Calculations with LDA in CP2K determine at which thickness of a film with (10-10) faces the minimum direct gap of GaSb (wurtzite) reaches 1.556 eV, to within 0.050 eV. The crystal structures were relaxed beforehand with PBEsol. Only the settings 3.7, 7.5, 11.2 and 14.9 Å can be computed.

Run one, at 14.9 Å: 0.518 eV. An extreme setting was tried first and returned a value below the target. The search continues on the one side left, with 11.2 Å, which gives 0.601 eV. The step helped but did not reach the target. A run further on, at 3.7 Å, yields 1.550 eV. This matches the target within the tolerance. The search ends here, after three runs.